The task is to find, among 11 crystals of space group C2/m, a crystal whose transverse speed of sound is 3.221 km/s. A deviation of 0.060 km/s is allowed. The calculations use MACE-MPA-0 in MACE, one crystal after another. The mean atomic mass of each candidate is already known. It is listed below.

| candidate | mean atomic mass (u) |
|---|---|
| SiGeSn2O8 | 39 |
| Zn6GeO7 | 41 |
| Ni12PdPt2 | 80 |
| Al6PtRu5 | 72 |
| Mg4HfSnO8 | 37 |
| MgZn2Cd2O5 | 46 |
| ScAl6GaN8 | 24 |
| Ge3Sn2Te5 | 109 |
| Co6Pd | 66 |
| Mg2GeSn2O8 | 37 |
| Ni3Pd | 71 |

To choose, we look at earlier results for crystals of space group C2/m. There, a lower transverse speed of sound mostly goes with a higher mean atomic mass. Start with MgZn2Cd2O5. Its transverse speed of sound is 2.851 km/s. Too low. We move to a lower mean atomic mass and choose Mg2GeSn2O8 (37 u). This gives 3.192 km/s. So this is the crystal we wanted. The search took two runs.